## Which of the crystals that contain bismuth has the required minimum direct gap?

The task is to find, among 11 crystals that contain bismuth, a crystal whose minimum direct gap is 2.6 eV within 0.1 eV. Each candidate is calculated in turn with LDA, using CP2K.

Earlier calculations have provided the volume per atom for every candidate. These are collected in the following table.

\begin{tabular}{lrr}
\hline
candidate & structure & volume per atom (Å³) \\
\hline
Al4Bi2SbAs & P-42m & 27.875 \\
BiSb3Te2Se4 & Cm & 27.866 \\
InBiTeSe2 & R3m & 27.701 \\
ZrCoBi & half-Heusler & 18.888 \\
Al3BiO6 & R3 & 9.799 \\
BiSbTe2S & R3m & 29.310 \\
BiClO & P4/nmm & 18.019 \\
KBi4IO6 & P6/mmm & 24.084 \\
CuBiO2 & Pma2 & 16.028 \\
AlBBiAs & R3m & 21.178 \\
NaBiS2 & P4/mmm & 22.012 \\
\hline
\end{tabular}

We are guided by earlier results for crystals that contain bismuth: within this group, a larger volume per atom mostly goes with a smaller minimum direct gap.

The search opens with InBiTeSe2, which gives 0.4 eV.

Since the value is too low, we choose CuBiO2, with a smaller volume per atom of 16.028 Å³, and obtain 0.9 eV.

To bring the value up, we move to Al3BiO6, whose volume per atom of 9.799 Å³ is smaller. Its result is 2.6 eV.

So this is the crystal we were seeking, and no further candidates need be examined.